**Pressure and the lattice parameter a of GeBiSbSe4 (I-4m2)**

At which pressure does the lattice parameter a of GeBiSbSe4 (I-4m2) come to 5.56 Å, within 0.02 Å? I used PBEsol calculations in VASP to find out. I can only run the calculation at the following settings: 0, 2, 4 and 8 GPa.

The first run, at 0 GPa, gives 5.71 Å.

So far the value is too high. Since pressure usually shortens the lattice parameters, I moved to 2 GPa, which gives 5.66 Å.

Since the step went the right way but stopped short, I continued to 4 GPa, which gives 5.61 Å.

The change went the right way but fell short. Going further, to 8 GPa, gives 5.52 Å.

Between the adjacent settings 4 GPa and 8 GPa, the results bracket 5.56 Å, but both miss it by more than the tolerance. The closest is 8 GPa, which gives 5.52 Å. Interpolating linearly, I would expect 5.56 Å at about 6.2 GPa.

The table below records every run, in the order in which I performed them.

```
pressure (GPa),a (Å)
0,5.71
2,5.66
4,5.61
8,5.52
```